Calculations with PBEsol in GPAW are performed on one candidate at a time to find which of 15 crystals that contain lanthanum has a formation energy of −0.81 eV/atom, within 0.10 eV/atom.

Known values of the mean atomic mass for the candidates are collected in the following table.

```
candidate            structure  mean atomic mass (u)
LaNbO4                    P2_1                    49
LaFe2BiO6                  R32                    56
LaCuTeO                 P4/nmm                    87
LaHfN2                  P4/mmm                    86
LaMnGa2                 P4/mmm                    83
LaScO3        cubic perovskite                    46
NaLaCu10                P6/mmm                    66
LaTaPb2O6                 C2/m                    83
La2LuScO6                P-6m2                    59
La2Al3Ga3Pd4            P6/mmm                    83
La2TiCoO6                Fm-3m                    48
KLaZr2O6                 I-42m                    46
La8TeSe2SO8               C2/m                    78
SrLaPd4As4                C2/m                    95
LaNbO4                    Cmmm                    49
```

In earlier results for crystals that contain lanthanum, crystals with a higher mean atomic mass were mostly found to have a higher formation energy, and this was taken into account in choosing the next candidate.

The first crystal examined is La2TiCoO6, and its formation energy is −2.85 eV/atom.

This result is too low, so a crystal with a higher mean atomic mass is taken next: La8TeSe2SO8, with a mean atomic mass of 78 u. It gives −3.08 eV/atom.

Contrary to expectation, the calculation of La8TeSe2SO8 moves the result away from the target. The mean atomic mass is thus not all that counts, and the search is continued. To raise the result, a crystal with a higher mean atomic mass is selected: SrLaPd4As4 (95 u). Its calculation yields −0.86 eV/atom.

This crystal is therefore the one that was sought, and the search was concluded after three runs.